The task is to find which of 9 crystals that contain hafnium reaches a mean nearest-neighbour distance of 2.501 Å ±0.030 Å. Candidates are run one by one with PBEsol in VASP.

For all candidates the mean atomic mass is known already:

| candidate | structure | mean atomic mass (u) |
|---|---|---|
| HfTaN2 | C2 | 96.9 |
| Zr3HfSi6Ge2 | C2 | 63.8 |
| HfSnSe4 | Pc | 102.2 |
| Hf2Si | I4/mcm | 128.4 |
| ZrHfCo4Ge4 | Cmmm | 79.6 |
| SrHfSb2S2 | P4mm | 95.6 |
| HfNbO4 | P2_1 | 55.9 |
| HfCoNiSi2 | C2/m | 70.5 |
| Mg4HfGeO8 | P3m1 | 34.0 |

For crystals that contain hafnium, previous calculations show mean atomic mass and mean nearest-neighbour distance mostly rising together: a higher mean atomic mass, a larger mean nearest-neighbour distance. The choice follows from that. First up: Mg4HfGeO8, giving 1.901 Å. As the value fell short of the target, SrHfSb2S2, whose mean atomic mass is higher at 95.6 u, was calculated next and gave 2.730 Å. Joining the last two results by a straight line, the target falls at a mean atomic mass of about 78.6 u. Next is ZrHfCo4Ge4, at 79.6 u: 2.405 Å. Short answer: no hit. If the results so far and the search rule hold, the wanted crystal should have its mean atomic mass between 79.6 u and 95.6 u, and the untried candidates all lie outside that range. Closest result: ZrHfCo4Ge4 with 2.405 Å.